Which of the crystals that contain yttrium has the longitudinal speed of sound we want

Here there are 13 crystals that contain yttrium, and the goal is the one whose longitudinal speed of sound comes to 5.7 km/s, within 0.2 km/s. Each candidate is calculated separately with PET-OMAD-S, using UPET.

The table below gives the mean atomic mass, which we already have for each candidate.

```
candidate	mean atomic mass (u)
Y4As3P (Pm-3m)	76.4
YGa5N6 (P-3m1)	43.5
LuYPt2Sb2 (P-4m2)	149.6
YVAl6 (Cmcm)	37.7
YAl4N5 (I4/m)	26.7
La3YAl8 (P-4m2)	60.1
YGaN2 (P-4m2)	46.7
YSc2InN4 (I4/mmm)	43.7
YVB4 (Pmmm)	30.5
Y3Mg3CuAg2 (Amm2)	68.8
YNbO4 (C2/c)	41.0
La2YS3 (Immm)	77.2
Y4SbP3 (Pm-3m)	71.3
```

What guides the choice is a trend in earlier results for crystals that contain yttrium: where the mean atomic mass is higher, the longitudinal speed of sound is mostly lower.

1. The first calculation is for Y3Mg3CuAg2, and the result is 3.9 km/s.
2. Since that is too low, YVAl6, with a lower mean atomic mass of 37.7 u, is next. Result: 6.8 km/s.
3. The linear estimate from the last two results is a mean atomic mass of about 49.5 u. Of those left, YGaN2 is nearest, with 46.7 u, and it comes out at 5.7 km/s.

YGaN2 comes out at 5.7 km/s, which meets the target, and the search ends after three runs.